For LiNbGeO5 (Pnma), I want the share of Nb replaced by Ta that puts the maximum zone-centre vibration frequency at 907.04 cm⁻¹, within 0.60 cm⁻¹. The runs use SevenNet-l3i5 in SevenNet. My calculations cover 25, 50, 75 and 100 % and nothing else.

My first run is at 50 % and yields 910.35 cm⁻¹. As the value is too high and one run leaves the direction open, my second run is at 25 %, with 907.32 cm⁻¹. That is close enough to the target of 907.04 cm⁻¹, and the search ends here.